Which of these 14 crystals of three elements has an effective hole mass of 0.33 mₑ, within 0.03 mₑ? I calculated the effective hole mass one candidate at a time with LDA in CP2K 2026.2.

Here is the band gap for each candidate, taken from earlier calculations.

```
candidate  structure  band gap (eV)
AlGa3P4         Amm2           1.42
Ca5S4O        I4/mmm           1.92
InB2N3      P6_3/mcm           2.25
ZnCdSe4       P2_1/c           0.52
Al3AsP2           Cm           1.73
AlIn6P7        I-4m2           0.80
MgPbS2          P3m1           0.87
Zn5Se2S3          Cm           1.46
TiHgO3          Imma           1.34
Zr2SN2      P6_3/mmc           0.49
CaCN2           R-3m           3.34
Zn2TeSe        I-42d           1.20
Cd5HgS6         P3m1           0.48
Mg5Te4S          R3m           1.61
```

For crystals of three elements, previous results show the effective hole mass is mostly larger where the band gap is larger. We use this to pick the next candidate.

1. The first run is for TiHgO3: 2.07 mₑ.
2. Too high. Going to a smaller band gap, I picked Cd5HgS6 (0.48 eV), which gives 0.22 mₑ.
3. The last two results, joined by a straight line, point to a band gap of about 0.53 eV. Among the candidates left, ZnCdSe4 is nearest, with 0.52 eV, and gives 0.34 mₑ.

That is the one. Finished after three runs.